Among crystals with the antifluorite structure: finding a crystal with a given Grüneisen parameter

Among 10 crystals with the antifluorite structure, we looked for one with a Grüneisen parameter of 1.28, within 0.03. The Grüneisen parameter was calculated with PBE in VASP 6.6.1, candidate by candidate. Each candidate had a Debye temperature from previous calculations. These values are listed below.

| candidate | elastic Debye temperature (K) |
|---|---|
| Ir2P | 335.36 |
| Al2Au | 285.67 |
| Al2Cu | 479.89 |
| Be2B | 1236.26 |
| Li2S | 589.45 |
| Be2C | 1661.60 |
| Mg2Ge | 438.39 |
| Ru2P | 334.18 |
| Al2Pt | 286.96 |
| Na2S | 362.55 |

Earlier results for crystals with the antifluorite structure showed a pattern. Those with a higher Debye temperature mostly had a smaller Grüneisen parameter. This guided the choice. We started with Mg2Ge. It gave 1.40. That was too high. So a crystal with a higher Debye temperature came next: Al2Cu, with 479.89 K. It gave 1.58. The value for Al2Cu went the wrong way. Debye temperature did not explain everything. We kept searching. Since the result is above target, Li2S is chosen for its higher Debye temperature of 589.45 K. It gives 1.28. The crystal matched the target. We stopped here.